Target for this search: a minimum direct gap of 2.806 eV, within 0.100 eV, among 12 crystals of space group C2/m. The candidates are calculated one by one with r2SCAN in VASP 6.6.1. Structural relaxation was carried out separately, with PBE, before the present calculations. The mean atomic mass is already known for every candidate and is listed below.

```
candidate  mean atomic mass (u)
Y6TaNbO14                    47
Sc4AlN5                      28
Sc4GaN5                      32
KAu3S2                      116
ScAlN2                       25
SiGe4PbN8                    46
Pb3SeS2                     127
Sc4InN5                      36
Mg2As2O7                     28
YAl3O6                       27
ZnSnO3                       46
Sb4TeSeO4                    76
```

Previous results for crystals of space group C2/m point to an opposing tendency, namely that a higher mean atomic mass mostly accompanies a smaller minimum direct gap. This informs the choice. First, Sc4GaN5 was calculated, giving 1.681 eV. The result falls short of the target. The next candidate is therefore ScAlN2, whose mean atomic mass is lower at 25 u. Its result was 2.872 eV. The result matches the target of 2.806 eV, so this is the crystal that was looked for. The search took two runs.